We search 12 crystals that contain tin for a density of 11.7 g/cm³, within 0.2 g/cm³, calculating one candidate at a time with PBEsol in GPAW 26.7.0.

For each candidate, the mean atomic mass is already known. Here it is:

<table>
<tr><th>candidate</th><th>structure</th><th>mean atomic mass (u)</th></tr>
<tr><td>Si5Ge8Sn6C</td><td>Pm</td><td>72.3</td></tr>
<tr><td>GeSn2Sb</td><td>Cm</td><td>108.0</td></tr>
<tr><td>CaCdSn2</td><td>Amm2</td><td>97.5</td></tr>
<tr><td>V2GeSn</td><td>R3m</td><td>73.3</td></tr>
<tr><td>Si2Ge4SnPb</td><td>P3m1</td><td>84.1</td></tr>
<tr><td>GeSn</td><td>Pmna</td><td>95.7</td></tr>
<tr><td>Cu2AuSn</td><td>Ama2</td><td>110.7</td></tr>
<tr><td>Sn2Pb2Se3S</td><td>I4/mmm</td><td>115.1</td></tr>
<tr><td>Si2GeSnO8</td><td>P3</td><td>31.3</td></tr>
<tr><td>CdSnO3</td><td>R3c</td><td>55.8</td></tr>
<tr><td>CoCuAuSn</td><td>P3m1</td><td>109.5</td></tr>
<tr><td>BaSrTiSnO6</td><td>I-4</td><td>48.8</td></tr>
</table>

For crystals that contain tin, earlier results tell us something useful: when the mean atomic mass is higher, the density is mostly higher too. So we let the mean atomic mass steer the search.

The first candidate is GeSn, which gives 5.6 g/cm³.

The result is below the target, so we go for a higher mean atomic mass. With Cu2AuSn, at 110.7 u, we get 11.7 g/cm³.

With 11.7 g/cm³, Cu2AuSn meets the target of 11.7 g/cm³, and we stop.